At which share of Mg replaced by Cd does MgO (rock salt) have a density of 7.18 g/cm³? We accept a deviation of 0.20 g/cm³. The calculations use r2SCAN in VASP. You can run the calculation at 0, 25, 50, 75 and 100 %, but at no other setting.

We start at 25 %. The result is 4.88 g/cm³.

The value is too low. We do not yet know the direction. A second run at 0 % gives 3.63 g/cm³.

A straight line through the last two runs reaches the target at about 71 %. The nearest available setting is 75 %. It gives 7.08 g/cm³.

That meets the target of 7.18 g/cm³. No more runs are needed.